Which of 12 crystals that contain indium has a longitudinal speed of sound of 3.0 km/s within 0.1 km/s? Candidates are calculated one at a time with PW91 in SIESTA 5.4.2.

Known volumes per atom of the candidates, from earlier calculations, are as follows.

| candidate | structure | volume per atom (Å³) |
|---|---|---|
| MgZnIn4O8 | F-43m | 13.430 |
| InP | wurtzite | 26.766 |
| Li2InNi | F-43m | 15.011 |
| AlInBi2 | Amm2 | 29.116 |
| ScInO3 | R3c | 12.675 |
| AlIn2SbP2 | I-4m2 | 27.482 |
| LuIn2Si | P4/mmm | 22.171 |
| AlInO3 | R-3c | 10.337 |
| LuIn2Ge | P4/mmm | 22.935 |
| Ba3In2Cl2O5 | I4/mmm | 19.688 |
| Cs2NaInF6 | Fm-3m | 18.428 |
| InP | zinc blende | 26.787 |

Among crystals that contain indium, volume per atom and longitudinal speed of sound mostly move in opposite directions in earlier results: a larger volume per atom goes with a lower longitudinal speed of sound. The search uses this.

Candidate 1: AlInO3. Result: 7.1 km/s.

The result is above the target, so the next candidate has a larger volume per atom: AlInBi2, at 29.116 Å³. It gives 3.0 km/s.

The target of 3.0 km/s is met by this crystal, and the search stops here.